Matching a wanted longitudinal speed of sound within crystals of the Cu3Au type

Which of 16 crystals of the Cu3Au type has a longitudinal speed of sound of 5.4 km/s, within 0.1 km/s? We calculate the longitudinal speed of sound one candidate at a time with PBEsol in GPAW 26.7.0.

The candidates and their volumes per atom, known from earlier calculations, are listed below.

| candidate | volume per atom (Å³) |
|---|---|
| Fe3Sb | 13.4 |
| YPt3 | 16.8 |
| Zn3W | 13.8 |
| TiAl3 | 15.4 |
| LuGa3 | 17.8 |
| InIr3 | 15.2 |
| LiIn3 | 22.2 |
| Fe3Ag | 12.7 |
| CaSn3 | 25.7 |
| CoPd3 | 13.8 |
| Li3Cu | 15.0 |
| AgPt3 | 15.3 |
| CoNi3 | 10.4 |
| Ti3Ag | 16.4 |
| AlCu3 | 12.1 |
| Al3Ir | 14.2 |

Earlier results for crystals of the Cu3Au type show that those with a larger volume per atom mostly have a lower longitudinal speed of sound, and this guided the choice of candidates.

For the first candidate, InIr3, the calculation gives 4.7 km/s.

This is too low, so a crystal with a smaller volume per atom comes next: Fe3Ag, whose volume per atom is 12.7 Å³. It gives 5.4 km/s.

This is the crystal that was sought, and the search ends here.